This part of the report searches 11 crystals that contain indium for one with an effective electron mass of 0.19 mₑ, within 0.01 mₑ, and the effective electron mass of each candidate is calculated in turn with PBE in GPAW 26.7.0. Before these calculations, the structures of the crystals had been relaxed with a different method, LDA.

The following table summarises the minimum direct gap of each candidate as known from earlier calculations.

| candidate | structure | minimum direct gap (eV) |
|---|---|---|
| Al2GaInO6 | R3 | 3.398 |
| ScAlInN3 | P3m1 | 2.285 |
| AlInS3 | P6_3/mmc | 1.313 |
| Al2GaInSe6 | Cm | 1.452 |
| Ga2In4As3P3 | Cm | 0.435 |
| InBN2 | P3m1 | 0.873 |
| ScInN2 | P3m1 | 1.632 |
| AlGaIn4N6 | P3m1 | 0.373 |
| GaInN2 | P3m1 | 0.468 |
| GaIn5P6 | Pm | 0.816 |
| AlIn3O6 | R3 | 2.114 |

Earlier results for crystals that contain indium show that those with a larger minimum direct gap mostly also have a larger effective electron mass, and this trend was used to guide the choice of candidates.

Starting with Al2GaInO6, the effective electron mass comes out as 0.33 mₑ. The result is too high, which points to a smaller minimum direct gap. The next candidate is therefore ScAlInN3, with a minimum direct gap of 2.285 eV, and it gives 0.55 mₑ. Contrary to the rule of thumb, the result for ScAlInN3 went away from the target, showing that the minimum direct gap is not all that counts, and so the search carries on. Since the result is too high, I chose a crystal with a smaller minimum direct gap next, namely AlGaIn4N6 (0.373 eV), and it gives 0.07 mₑ. Drawing a straight line through the last two results, the target would be reached at a minimum direct gap of about 0.851 eV, so the nearest remaining candidate, InBN2 (0.873 eV), was calculated next and gives 0.19 mₑ. This value is sufficiently close to the target, so this crystal is the one the search was aiming for.